To find which of 14 crystals of three elements has a minimum direct gap of 0.777 eV within 0.100 eV, candidates are calculated singly with revTPSS in VASP 6.6.1. The crystal structures were relaxed beforehand with PBE.

The candidates and their known mean atomic masses are:

| candidate | mean atomic mass (u) |
|---|---|
| HfSi3O8 (Cmmm) | 32.6 |
| AlGa3P4 (R3m) | 45.0 |
| Pb7Se5S2 (Immm) | 136.4 |
| GaInP2 (Pmn2_1) | 61.6 |
| CsAuBr3 (I4/mmm) | 113.9 |
| NaYF4 (R-3m) | 31.3 |
| Cs3GaP2 (C2/c) | 88.4 |
| GaAl3N4 (P3m1) | 25.8 |
| Pb6Se5S (Cm) | 139.2 |
| ZrTi3O8 (P-4m2) | 30.2 |
| CdHgS2 (Pmn2_1) | 94.3 |
| LiInS2 (R3m) | 46.5 |
| ZnSn2O5 (Cmcm) | 47.8 |
| SnSiO4 (P2_1) | 35.1 |

Earlier data on crystals of three elements show that the minimum direct gap is mostly smaller where the mean atomic mass is higher. This holds for crystals of three elements and directs the search.

The search starts with Pb7Se5S2, which gives 0.456 eV.

This is too low, so a crystal with a lower mean atomic mass is next: CsAuBr3, at 113.9 u. It gives 0.799 eV.

This crystal meets the target of 0.777 eV, so the search stops here.